The task is to find, among 8 crystals that contain fluorine, one with a refractive index at 193 nm of 1.604 to within 0.010. I run HSE06 in VASP 6.6.1 for one candidate after another. I list below the known minimum direct gap of the candidates, as obtained in earlier calculations.

| candidate | structure | minimum direct gap (eV) |
|---|---|---|
| VTlF8 | Amm2 | 4.191 |
| NaCdF3 | cubic perovskite | 6.471 |
| RbCdF3 | cubic perovskite | 6.782 |
| NbTlF8 | Amm2 | 4.291 |
| KCdF3 | cubic perovskite | 6.848 |
| TlSbF8 | Amm2 | 3.471 |
| CaF2 | fluorite | 9.581 |
| CsCdF3 | cubic perovskite | 6.513 |

For crystals that contain fluorine, earlier results link a larger minimum direct gap to a lower value of refractive index at 193 nm in most cases. I pick candidates with this in mind. First I calculate TlSbF8 and get 1.658. That is too high, so I take a crystal with a larger minimum direct gap next: NbTlF8, whose minimum direct gap is 4.291 eV. It gives 1.874. The rule of thumb fails for NbTlF8: its result is further from the target. So the minimum direct gap does not settle it, and I keep searching. Since the value was above the target, CaF2 was tried next, with a larger minimum direct gap of 9.581 eV. The result was 1.487. Since this falls short, the next candidate should have a smaller minimum direct gap. I choose RbCdF3, at 6.782 eV, and get 1.599. This meets the target: RbCdF3 has 1.599, found in four runs.